### On the strain along [111] under uniaxial stress required for a given volume per atom of C (diamond)

The question is at which strain along [111] under uniaxial stress the volume per atom of C (diamond) reaches 5.57 Å³, within 0.01 Å³. I approached it with SCC-DFTB calculations in DFTB+. No settings other than -2.4, -1.2, 0, +1.2 and +2.4 % can be used for the runs.

At 0 %, the calculation gives 5.63 Å³. At this point the result is too high. It is known that stretching a crystal usually gives it more volume, so the search moves to -2.4 %. This gives 5.52 Å³. Drawing a straight line through the two most recent points puts the target near -1.3 %, so the next run is at -1.2 %, the closest setting available, and it yields 5.57 Å³. That is close enough to the target of 5.57 Å³, and the search concludes after three runs.